Biaxial strain in the (001) plane as a control on the volume per atom of Y3AlO6 (Cm)

We sought the biaxial strain in the (001) plane at which the volume per atom of Y3AlO6 (Cm) reached 14.31 Å³ to within 0.05 Å³, using PET-OMAD-S calculations in UPET. Runs were possible only at -2.4, -1.2, 0, +1.2 and +2.4 %.

A first run at 0 % gave 13.87 Å³. Because stretching a crystal usually gives it more volume, and the value so far was too low, we moved to +2.4 %. It gave 14.31 Å³. It was within the tolerance, so the search stopped there.